This section asks which of 10 crystals that contain indium reaches a mean nearest-neighbour distance of 2.89 Å, to within 0.04 Å. Candidates are calculated one by one with LDA in VASP.

The table below gives the known mean atomic mass for every candidate.

\begin{tabular}{lrr}
\hline
candidate & structure & mean atomic mass (u) \\
\hline
ScInSi2O7 & C2 & 29.8 \\
In16Se5S7 & Pm & 87.7 \\
VInO4 & Cmcm & 38.3 \\
InCuTe2 & P4/mmm & 108.4 \\
In2AsP & Pmn2\_1 & 83.9 \\
ZnIn2GeO6 & P-6m2 & 46.4 \\
In2BiSb & P4mm & 140.1 \\
GaInAs2 & P-4m2 & 83.6 \\
In3Ni2Ag & Cmmm & 95.0 \\
Sc8AlInN10 & P2/m & 32.1 \\
\hline
\end{tabular}

Earlier results for crystals that contain indium show that those with a higher mean atomic mass mostly have a larger mean nearest-neighbour distance. This guides the choice of candidates.

The search starts with ZnIn2GeO6, which gives 1.95 Å.

A result that is too low calls for a higher mean atomic mass. The candidate InCuTe2 has 108.4 u. It yields 2.86 Å.

With this result, the target of 2.89 Å is met within the tolerance. The crystal sought has thus been found.